This search looked for a mean nearest-neighbour distance of 2.3643 Å, within 0.0200 Å, among 11 crystals of space group P4mm that contain sulfur. The mean nearest-neighbour distance was computed candidate by candidate with PBE in VASP 6.6.1. Known values of the mean atomic mass for the candidates were as follows.

| candidate | mean atomic mass (u) |
|---|---|
| Li2Be2SiS | 15.34 |
| Li2Be2CS | 12.66 |
| ScVSi2S2 | 36.03 |
| Zr2Ge2SO | 62.63 |
| In8Te3Se2S3 | 97.22 |
| Zn4Te2SeS | 78.47 |
| Mg2Zn2Te2SeS | 68.20 |
| Li2Be2GeS | 22.77 |
| FeBiSO2 | 65.78 |
| Mg4Te2SeS | 57.93 |
| BaSnSO2 | 64.02 |

The search drew on earlier results for crystals of space group P4mm that contain sulfur, in which a higher mean atomic mass mostly coincided with a larger mean nearest-neighbour distance.

Candidate 1, In8Te3Se2S3, gave a mean nearest-neighbour distance of 3.0832 Å. Above target, so the search moved to a lower mean atomic mass: ScVSi2S2 (36.03 u) gave 2.5301 Å. A straight line through the two latest results set the target near a mean atomic mass of 17.69 u, so Li2Be2SiS, at 15.34 u, was calculated next. It gave 2.3757 Å. With this result inside the tolerance, the crystal was identified and no further candidates were examined. The search used three runs.